This section determines the share of P replaced by As at which the lattice parameter c of AlGa2P3 (Cc) equals 7.65 Å to within 0.01 Å, using PBEsol+D3 calculations in GPAW 26.7.0. Calculations can be carried out only at 0, 16.7, 50, 83.3 and 100 %.

The initial run is made at 0 % and yields 7.42 Å. The search began at an extreme of the available settings. The value obtained there was too low, which leaves only settings on one side. Of these, 50 % is taken next and gives 7.55 Å.

A straight line through the last two runs reaches the target at about 88 %. The nearest available setting, 83.3 %, gives 7.65 Å. The target, 7.65 Å, is thus reached within the tolerance after three runs.